# Selecting one of the crystals of space group P-3m1 by minimum direct gap

The aim is to find which of 9 crystals of space group P-3m1 has a minimum direct gap of 3.768 eV, to within 0.100 eV. The minimum direct gap is calculated for one candidate at a time with HSE06 in the unnamed code. Earlier calculations give the following values of mean nearest-neighbour distance for the candidates.

| candidate | mean nearest-neighbour distance (Å) |
|---|---|
| CaCu2Se2 | 2.593 |
| MgCdS2 | 2.663 |
| CaCu2S2 | 2.484 |
| Sr2MgS3 | 2.845 |
| CaCu2Te2 | 2.764 |
| Ba3Ti2SnO9 | 2.153 |
| Ba3Zr2PbO9 | 2.267 |
| SrCaO2 | 2.476 |
| CdPb2SeS2 | 2.895 |

In earlier work on crystals of space group P-3m1, those with a larger mean nearest-neighbour distance were mostly found to have a smaller minimum direct gap. Candidates are picked with this in mind.

1. The search starts with Ba3Zr2PbO9, which gives 4.831 eV.
2. With the value above the target, a candidate with a larger mean nearest-neighbour distance is needed, and CaCu2Se2 (2.593 Å) gives 1.827 eV.
3. Linear estimate from the last two results: mean nearest-neighbour distance about 2.382 Å. Closest remaining candidate: SrCaO2, at 2.476 Å. Result: 4.790 eV.
4. Drawing a straight line through the two latest results gives a mean nearest-neighbour distance of about 2.516 Å. CaCu2S2, with 2.484 Å, is the nearest of those remaining and gives 2.377 eV.

No crystal meeting the requirement was identified. The results gathered so far, together with the selection rule, indicate a mean nearest-neighbour distance in the range 2.476 Å to 2.484 Å. There is no untried candidate in that range. Of the crystals examined, SrCaO2 came nearest, at 4.790 eV.